# Searching crystals that contain calcium for a given shear modulus

Among 9 crystals that contain calcium, one with a shear modulus of 27 GPa is sought, within 2 GPa. The shear modulus comes from PBE runs in the unnamed plane-wave code, one candidate after the other.

Below is the volume per atom for each candidate, as found in earlier calculations.

| candidate | structure | volume per atom (Å³) |
|---|---|---|
| CaMnS2 | I4_1/amd | 20.111 |
| Ca2Mg4AsN3 | Cm | 15.883 |
| CaHf2PbO6 | P4/mmm | 14.190 |
| CaLa2CdAg4 | P4/mmm | 25.335 |
| Ca4LiGaAs4 | Cm | 24.545 |
| Ca2MgGe2Pb | P-4m2 | 28.466 |
| BaCaSi4 | P-3m1 | 23.386 |
| SrCaNb2O6 | P4/mmm | 13.206 |
| CaTiSO2 | P3m1 | 14.230 |

In earlier results for crystals that contain calcium, volume per atom and shear modulus mostly move in opposite directions. A candidate with a larger volume per atom is therefore expected to have a lower shear modulus.

The search starts with CaLa2CdAg4, which gives 13 GPa.

Too low. Next comes BaCaSi4, with a smaller volume per atom of 23.386 Å³. Result: 35 GPa.

Linear estimate: a volume per atom of about 24.095 Å³. Nearest remaining candidate: Ca4LiGaAs4, at 24.545 Å³. Result: 26 GPa.

The result lies within the tolerance, so this is the crystal being sought.